**BiTeCl (P6_3mc): biaxial strain in the (0001) plane needed for a given minimum direct gap**

At which biaxial strain in the (0001) plane does the minimum direct gap of BiTeCl (P6_3mc) reach 1.09 eV, within 0.01 eV? PBE+D3(BJ) calculations in VASP answer this. The answer is limited to the computed settings, which are -0.8, 0, +0.8 and +1.6 %.

At 0 %, the starting point, the result is 1.21 eV. This is too high, and one run does not show which way to go, so a second run is made at +0.8 %. It gives 1.15 eV. The last two results, joined by a straight line, point to about +1.60 %. At +1.6 %, the nearest setting, the result is 1.09 eV. With this run the target of 1.09 eV is reached within the tolerance, after three runs in all.

Below is a list of all runs, in the order in which they were made.

```
strain (%)  minimum direct gap (eV)
0                              1.21
0.8                            1.15
1.6                            1.09
```